The aim is to find which of 10 films with (11-20) faces has an ionisation energy of 5.076 eV, to within 0.050 eV. The ionisation energy is calculated with LDA in CP2K, one candidate at a time. The table below gives the band gap of each candidate, taken from earlier calculations.

| candidate | crystal structure | film | band gap (eV) |
|---|---|---|---|
| CdSnTe2(11-20) | R-3m | 4.4 Å | 0.7 |
| MgZnSeS(11-20) | P3m1 | 8.1 Å | 2.5 |
| AlGaB2N4(11-20) | P3m1 | 4.3 Å | 1.5 |
| ZnHgSe2(11-20) | R3m | 6.2 Å | 1.2 |
| GaInP2(11-20) | R3m | 7.9 Å | 0.9 |
| GeSnTeSe(11-20) | R3m | 8.3 Å | 0.6 |
| Al5Ga3B2N10(11-20) | – | 8 Å, B at the surface | 2.2 |
| Ge3Sn(11-20) | R3m | 8.3 Å, H-capped | 0.9 |
| Zn7Al7As2P5S7(11-20) | – | 13 Å, As at the surface | 1.7 |
| SnPbTeSe(11-20) | R3m | 6.6 Å | 0.3 |

Among films with (11-20) faces, a larger band gap has mostly gone with a higher ionisation energy in earlier results, and the choice of candidates is guided by this. First, Al5Ga3B2N10(11-20) is calculated, giving an ionisation energy of 5.447 eV. This is too high, so the next candidate has a smaller band gap: Zn7Al7As2P5S7(11-20), with 1.7 eV. It gives 5.840 eV. The result for Zn7Al7As2P5S7(11-20) moved away from the target, against the rule of thumb, so band gap is not all that counts. The search continues. Since the result exceeds the target, CdSnTe2(11-20) is chosen next for its smaller band gap of 0.7 eV. Its value is 5.106 eV. Being within the tolerance, this crystal satisfies the search, and no further candidates are examined.